# A hunt through films with (001) faces for a given ionisation energy

This search runs through 17 films with (001) faces, one PBE calculation in GPAW at a time, until an ionisation energy of 4.97 eV, within 0.10 eV, turns up.

Each candidate's band gap comes from earlier calculations and appears in the table below.

| candidate | crystal structure | film | band gap (eV) |
|---|---|---|---|
| MgGeO3(001) | C2/m | 11.9 Å | 2.4 |
| PbS(001) | rock salt | 9.0 Å | 1.0 |
| AlInO3(001) | C2/m | 17.6 Å | 1.0 |
| Si2SnO6(001) | C2/c | 10.2 Å | 1.4 |
| Si2Ge(001) | C2/c | 9.7 Å, H-capped | 0.8 |
| BaSe(001) | rock salt | 10.0 Å | 2.0 |
| MgZnO2(001) | I4_1/amd | 8.6 Å | 1.3 |
| PbSe(001) | rock salt | 9.3 Å | 0.8 |
| MgTiO3(001) | C2/m | 11.8 Å | 2.5 |
| TiO2(001) | Pbcn | 9.9 Å | 2.6 |
| CsGaS2(001) | C2/c | 13.8 Å | 2.6 |
| ScTaO4(001) | P2/c | 7.7 Å | 3.0 |
| KSbS2(001) | C2/c | 14.8 Å | 1.4 |
| ZnSn2O5(001) | Cmcm | 15.6 Å | 0.7 |
| OsS2(001) | Pa-3 | 5.7 Å | 0.5 |
| SiGeSn2(001) | C2/m | 15.0 Å, H-capped | 0.2 |
| CsAlBr4(001) | Pnma | 15.4 Å | 4.1 |

Earlier results for films with (001) faces show that those with a larger band gap mostly have a higher ionisation energy as well. This trend guides the choice of candidates.

1. CsAlBr4(001) goes first, with an ionisation energy of 7.01 eV.
2. That is too high, so we pick a crystal with a smaller band gap: MgGeO3(001), with 2.4 eV. It gives 7.17 eV.
3. Against expectation, MgGeO3(001) takes the result further from the target. The band gap clearly does not settle everything, and the search goes on. Since the value lies above the target, we choose ZnSn2O5(001) for its smaller band gap, 0.7 eV. Its result is 6.49 eV.
4. To bring the value down, we try SiGeSn2(001), with a band gap of 0.2 eV, which is smaller. It returns 4.44 eV.
5. On a straight line, the target sits at a band gap around 0.3 eV. We pick OsS2(001), whose band gap of 0.5 eV comes closest, and obtain 4.93 eV.

This crystal fits the target, and the search finishes after five runs.